**The share of Sr replaced by Ba at which SrCl2 (fluorite) reaches a target lattice parameter a**

The aim is to find the share of Sr replaced by Ba that gives SrCl2 (fluorite) a lattice parameter a of 6.916 Å, to within 0.020 Å. We run calculations with PBEsol in VASP to find it. The runs are limited to 0, 25, 50, 75 and 100 %.

The first result, at 100 %, is 7.223 Å. The search started at one end of the range, and the result was too high. That leaves only the settings on one side. I chose 75 % for the next run. The result was 7.150 Å. The direction was right, but the step was too small. A run at 50 %, further along, gives 7.073 Å. We moved in the right direction but did not reach the target. So we continue to 25 %. The result is 6.996 Å. The last change was in the right direction. It was not enough, so we go on to 0 %. This gives 6.916 Å. This is within the tolerance of the target, so the search ends.